## Finding a crystal with a set maximum gap near the Fermi level among point defects in crystals that contain nitrogen

Among 14 point defects in crystals that contain nitrogen, we look for one with a maximum gap near the Fermi level of 2.54 eV within 0.10 eV. PBEsol calculations in VASP 6.6.1 handle one candidate after the other. The following table lists the distance to the site's neighbours for each candidate, taken from earlier calculations.

| candidate | crystal structure | defect | mean distance to neighbours (Å) |
|---|---|---|---|
| Ga4InN5 | I-4 | Se-doped, cell of 30 atoms | 2.38 |
| GaAl3N4 | Cm | Ge-doped, cell of 32 atoms | 1.98 |
| Sc2AlN3 | P-3m1 | O-doped, cell of 24 atoms | 2.20 |
| Si3N4 | P6_3/m | 8.33% In | 2.02 |
| YSc3AlN5 | Cm | O-doped, cell of 30 atoms | 2.30 |
| Al4PN3 | Pm | C-doped, cell of 32 atoms | 1.92 |
| ZnSiN2 | R3m | Se-doped, −1.2% biaxial strain in the (0001) plane, cell of 28 atoms | 2.23 |
| Si3Ge3N8 | Cc | O-doped, cell of 28 atoms | 1.90 |
| Ge2SiN4 | spinel | In-doped, cell of 28 atoms | 2.15 |
| ScAlInN3 | P3m1 | Zn-doped, cell of 36 atoms | 2.00 |
| BN | zinc blende | F-doped, cell of 32 atoms | 1.85 |
| TiSiN2O | Cc | Ge-doped, cell of 30 atoms | 1.81 |
| Ga2InN3 | I-4m2 | Sn-doped, +2% biaxial strain in the (001) plane, cell of 30 atoms | 2.10 |
| SiGe5N8 | F-43m | Ga-doped, cell of 28 atoms | 1.92 |

This trend holds for point defects in crystals that contain nitrogen in earlier results: as the distance to the site's neighbours gets larger, the maximum gap near the Fermi level mostly gets smaller. It guides which candidate comes next.

For Se-doped ZnSiN2, the first candidate, the calculation yields 0.36 eV. Since the value is too low, we move to a smaller distance to the site's neighbours and calculate Ga-doped SiGe5N8 (1.92 Å), which yields 1.95 eV. That is too low, so the next candidate has a smaller distance to the site's neighbours: F-doped BN, at 1.85 Å. It gives 2.60 eV. The result falls within the tolerance of the target, so this crystal is the one sought, found after three runs.